Runs with r2SCAN in GPAW determine the share of Al replaced by Ga at which AlAs (zinc blende) has a density of 4.43 g/cm³, within 0.08 g/cm³. Only the settings 0, 25, 50, 75 and 100 % are available for this search.

Starting at 0 %, the calculation gives 3.69 g/cm³. The opening run takes the outermost setting and falls short of the target. No setting lies further out, so the next candidate is 50 %. It gives 4.46 g/cm³. This meets the target of 4.43 g/cm³ within the tolerance, so no further run follows. The runs, interpolated, reach exactly 4.43 g/cm³ at about 48.1 %.